## Which biaxial strain in the (001) plane gives TaNbP2 (Pc) the wanted mean nearest-neighbour distance

To find the biaxial strain in the (001) plane that gives TaNbP2 (Pc) a mean nearest-neighbour distance of 2.5222 Å within 0.0010 Å, I ran PBEsol calculations in the unnamed plane-wave code. We can only run the calculations at -2, -1, 0, +1 and +2 %.

At 0 %, the first run gives 2.5127 Å. The value so far is too low. Since stretching a crystal usually moves its atoms apart, the next run was +1 %, which gave 2.5166 Å.

From a straight line through the last two points, the target falls at about +2.4 %. At +2 %, the nearest setting, the result is 2.5221 Å. This lies within the tolerance of the target, which ends the search.